Screening crystals of four elements by formation energy

Among 10 crystals of four elements, we look for one with a formation energy of −1.9304 eV/atom, within 0.0500 eV/atom. The formation energy is calculated for one candidate at a time with PBE in GPAW 26.7.0. The mean atomic mass of every candidate is already known and is listed in the table below.

```
candidate   structure  mean atomic mass (u)
NbAlWN3         P-62c                    58
GeSnSb4Te8       C2/m                   121
Ge6Te3Se2S         C2                    84
CuAgAs2Te2     Pmn2_1                    96
Cu3SbP2Cl2       Fmm2                    56
NaSnIBr2       P4/mmm                    86
TiTaCo2Si2     P2_1/m                    67
MnCoNi3Pd3       P4mm                    76
Sr2RuSnO6      P4/mmm                    49
Y2ScInN4        I-4m2                    49
```

In earlier results for crystals of four elements, the mean atomic mass and the formation energy have mostly risen together, so that a higher mean atomic mass meant a higher formation energy. The search follows this trend. The first candidate is CuAgAs2Te2, whose formation energy comes out at −0.0182 eV/atom. The last result lies above the target, which calls for a lower mean atomic mass. The candidate Sr2RuSnO6, at 49 u, yields −1.9236 eV/atom. The value now falls within the accepted range around the target, so this is the crystal the search was after.